Target for this search: a Young's modulus of 72 GPa, within 7 GPa, among 11 crystals that contain indium. The candidates are calculated one by one with MACE-MPA-0 in MACE.

The table below lists the volume per atom of the candidates, taken from previous calculations.

```
candidate   structure  volume per atom (Å³)
GaIn2AsP2       I-4m2                 25.57
InNi2Ag         P-6m2                 16.66
AlInO3           Imma                 10.29
YScIn2N4         C2/m                 13.09
GaInSe3      P6_3/mmc                 25.59
GaInS3            R3c                 20.82
GaIn2BiO6          R3                 13.05
Sc3InO          Pm-3m                 17.96
Sc2InCu3O6       C2/m                 13.59
ZrZn2In        P4/mmm                 18.45
In2PO5            P-1                 13.18
```

Earlier results for crystals that contain indium show that those with a larger volume per atom mostly have a lower Young's modulus. This trend guides the choice of candidates here.

1. Starting with In2PO5, the result was 115 GPa.
2. Too high. Following the rule of thumb, InNi2Ag was chosen next for its larger volume per atom of 16.66 Å³, and it gave 84 GPa.
3. Drawing a straight line through the previous two results pointed to a volume per atom of about 18.01 Å³. Among those left, Sc3InO (17.96 Å³) was closest. Its result was 149 GPa.
4. The result for Sc3InO moved away from the target, contrary to the rule of thumb. The volume per atom is evidently not the sole factor. The search continues. As the value is too high, the search moved to a larger volume per atom, choosing GaIn2AsP2 (25.57 Å³). The calculation gave 74 GPa.

The result matches the target of 72 GPa, so this is the crystal that was looked for. The search took four runs.